Calculations with PBEsol+D3(BJ) in GPAW are used to determine the biaxial strain in the (010) plane at which the strain normal to the plane of GaInSbAs (Pmm2) equals 1.1 %, within 0.1 %. Calculations can be carried out at the following settings only: -1.5, -0.75, +0.75 and +1.5 %.

A first run is made at -0.75 %, and a value of 0.5 % is obtained.

The next setting is fixed by the observation that a crystal that is stretched in a plane usually gets thinner across it. As the present value is too low, the run is made at -1.5 %. It gives 1.1 %. This meets the target: at -1.5 %, the value is 1.1 %.